Calculations with HSE06 in VASP are used to identify which of 10 films that contain hafnium has an ionisation energy of 8.71 eV, to within 0.20 eV. They are done one candidate at a time. All structures were first relaxed with PBEsol, and the calculations were then performed on them.

Values of the band gap from earlier calculations are available for all candidates and are listed below.

```
candidate	crystal structure	film	band gap (eV)
HfSnS3(010)	Pnma	3.7 Å	2.9
BaHfN2(11-20)	R3m	7.3 Å	1.3
ThHfAg2P2O2(100)	–	8 Å, Hf at the surface	0.8
HfTiO4(100)	C2	9.7 Å	4.7
HfPtSn2Te8(110)	–	11 Å, Hf at the surface	0.5
ZrHfO4(100)	P2_1	10.1 Å	4.9
HfNb2O6(001)	P4_2/mnm	4.5 Å	3.0
ZrHfS4(010)	P2_1/m	5.6 Å	1.5
Hf3S2O4(001)	–	8 Å, S at the surface	2.6
HfTiTeO3(001)	–	7 Å, Te at the surface	1.1
```

In earlier results for films that contain hafnium, the band gap and the ionisation energy mostly rise together: a larger band gap goes with a higher ionisation energy. This is used to select the next candidate.

We begin with ZrHfS4(010), which gives 5.50 eV.

Since the value lies below the target, HfTiO4(100) follows, with its larger band gap of 4.7 eV. It yields 8.72 eV.

This agrees with the target of 8.71 eV within the tolerance, which identifies the crystal sought after two runs.